For La3In (Cu3Au type), the strain normal to the plane depends on the biaxial strain in the (110) plane. The search seeks a strain normal to the plane of 1.74 %, within 0.20 %. The calculations use the unnamed code with PBE. Runs can be made at -2, -1, +1 and +2 % only.

The first run, at +1 %, gives -0.74 %. The last result was too low. In general, a crystal that is stretched in a plane usually gets thinner across it. This led to -1 % as the next setting, with a result of 0.80 %. A straight line through the last two runs reaches the target at about -2.2 %. The nearest available setting is -2 %. It gives 1.66 %. This is within the tolerance, and the search ended.